## The change in volume per atom of point defects in crystals that contain selenium and a search for a set value

We look for a crystal among 15 point defects in crystals that contain selenium with a change in volume per atom of 0.56 %. A result within 0.10 % counts. Each candidate is calculated on its own with PBE+D3(BJ) in GPAW 26.7.0.

Below is the distance to the site's neighbours of each candidate. These numbers are from earlier calculations.

| candidate | crystal structure | defect | mean distance to neighbours (Å) |
|---|---|---|---|
| Mo2Se3S | P3m1 | P-doped, cell of 24 atoms | 2.4168 |
| Sn4Se3S5 | P3m1 | 8.33% Bi | 2.8292 |
| TiSnSe4 | P2/m | P-doped, cell of 24 atoms | 2.5216 |
| PtSeS | P3m1 | Al-doped, cell of 24 atoms | 2.5235 |
| HfTeSe | P3m1 | Bi-doped, cell of 27 atoms | 2.9297 |
| Sn3Se4S2 | P3m1 | 25% Bi | 3.0337 |
| MoSeS | P-6m2 | 25% P | 2.4355 |
| ZrHf3Se5S3 | P3m1 | Bi-doped, cell of 36 atoms | 2.8096 |
| ZrSeS | P3m1 | Sb-doped, cell of 27 atoms | 2.9571 |
| W4Te3Se5 | P3m1 | 6.67% I | 2.7957 |
| Ga8Se5S3 | P3m1 | Si-doped, cell of 48 atoms | 2.3860 |
| W2SeS3 | P3m1 | 8.33% P | 2.4078 |
| W2TeSe3 | P3m1 | 16.7% Sb | 2.8431 |
| Ga8Se7S | P3m1 | 4.76% As | 2.4174 |
| VSeS | P3m1 | 25% Br | 2.5251 |

I used a trend from earlier results for point defects in crystals that contain selenium. In these, a larger distance to the site's neighbours mostly comes with a larger change in volume per atom. First we calculate P-doped TiSnSe4. It gives -0.39 %. The value is too low, so the next crystal needs a larger distance to the site's neighbours. We try W4Te3Se5 with 6.67% I (2.7957 Å) and get 1.14 %. The result is above the target. The next candidate should have a smaller distance to the site's neighbours. We choose VSeS with 25% Br, at 2.5251 Å. It gives 0.65 %. This is within the tolerance of the target. So this is the crystal we were looking for.